Search among sheets that contain tungsten for a specified work function

The task is to find, among 11 sheets that contain tungsten, one whose work function equals 5.4 eV within 0.1 eV. Each candidate is calculated in turn with the unnamed plane-wave code at the PBE+D3(BJ) level. The table below lists the candidates together with their mean nearest-neighbour distance, as obtained in earlier calculations.

```
candidate          form  mean nearest-neighbour distance (Å)
TaWSe4         2 layers                                2.552
NbWMo2S8       2 layers                                2.405
VWS4       single layer                                2.362
NbWS4          4 layers                                2.419
NbW2Se2S4  single layer                                2.447
WMoTe4         3 layers                                2.741
ReW2MoS8   single layer                                2.404
NbWTe4         2 layers                                2.733
WTe2           2 layers                                2.747
TaWS4          2 layers                                2.424
NbWSe4         2 layers                                2.546
```

Among sheets that contain tungsten, those with a larger mean nearest-neighbour distance have mostly been found to have a smaller work function. The choice is guided accordingly.

The first candidate is NbW2Se2S4, and its work function comes out as 5.6 eV. The value exceeds the target. Next, NbWSe4 is chosen for its larger mean nearest-neighbour distance (2.546 Å), and 5.4 eV is obtained. The target, 5.4 eV, is met by this crystal, which is therefore the one sought.